Our target is a lattice parameter c of 6.553 Å for Mg3Zn2Be3S8 (C2/m), with a tolerance of 0.020 Å. The setting we vary is the pressure, and each run uses MACE-MPA-0 in MACE. In this workflow the setting can take the values 0, 2, 4 and 8 GPa and nothing in between.

At 0 GPa, the first calculation gives 6.604 Å. The next run uses 2 GPa. It was chosen because the value so far is too high and because pressure usually shortens the lattice parameters. The result is 6.544 Å.

The result is within the tolerance, which ends the search. An interpolation between the runs puts the exact value of 6.553 Å at about 1.70 GPa.